# On the choice of biaxial strain in the (001) plane that gives TiNbAl2Ru4 (P4/mmm) a desired volume per atom

We ask what biaxial strain in the (001) plane brings the volume per atom of TiNbAl2Ru4 (P4/mmm) to 14.161 Å³, allowing a deviation of 0.030 Å³. The answer is sought through calculations with PBEsol in VASP. Runs are possible at no settings other than -2, -1, 0, +1 and +2 %, so the question can be answered only to within the spacing of this set.

Starting at 0 %, one obtains 14.001 Å³.
It is known that stretching a crystal usually gives it more volume. With the current value too low, this fixes the side on which the search must continue, and the run with +1 % returned 14.169 Å³.
The result falls within the tolerance of the target, and the search is complete after two runs.